# How the biaxial strain in the (0001) plane sets the mean nearest-neighbour distance of Nb3Br8 (R-3m)

In this example, the question is at which biaxial strain in the (0001) plane the mean nearest-neighbour distance of Nb3Br8 (R-3m) reaches 2.5933 Å, within 0.0010 Å. To answer it, we run calculations with LDA in VASP. Before you choose, check which settings are available. The calculations exist only for -1, 0, +1 and +2 %.

As a first run, we take 0 %. This gives 2.5957 Å.

So far the value is too high. Since stretching a crystal usually moves its atoms apart, the next setting should lie on the side this points to, so we try -1 %. It gives 2.5905 Å.

Here no available setting hits the target. Between -1 % and 0 %, two neighbours, the results fall on either side of 2.5933 Å, and both miss the tolerance. The nearest result comes from 0 %: 2.5957 Å. A straight-line estimate puts the target at about -0.5 %.